Target: a formation energy of −2.145 eV/atom ± 0.050 eV/atom, sought among 8 crystals of space group P-6c2. Each candidate is a separate PBE+U calculation in VASP.

The mean atomic mass of each candidate is already known and is listed below.

```
candidate,mean atomic mass (u)
BaCr4O9,34.95
EuTiGe3O9,40.12
RbTaMn3O9,41.09
Be3TlNiF9,32.94
CsMnBe3F9,27.56
CsMn3MoO9,38.40
CsFeAs3O9,39.82
NaFeP3O9,22.55
```

For crystals of space group P-6c2, earlier results link a higher mean atomic mass to a higher formation energy in most cases, so candidates were chosen with this in mind.

CsFeAs3O9 is calculated first and gives −1.705 eV/atom. To bring the value down, a candidate with a lower mean atomic mass is needed. Be3TlNiF9, whose mean atomic mass is 32.94 u, gives −3.114 eV/atom. Draw a straight line through the last two results. It reaches the target near a mean atomic mass of 37.67 u. The closest remaining candidate is CsMn3MoO9 (38.40 u), and it gives −1.768 eV/atom. On a linear estimate the target corresponds to a mean atomic mass of about 36.87 u. Among those left, BaCr4O9 lies closest with 34.95 u. Its result is −2.177 eV/atom. As this is close enough to the target of −2.145 eV/atom, no further crystals were examined.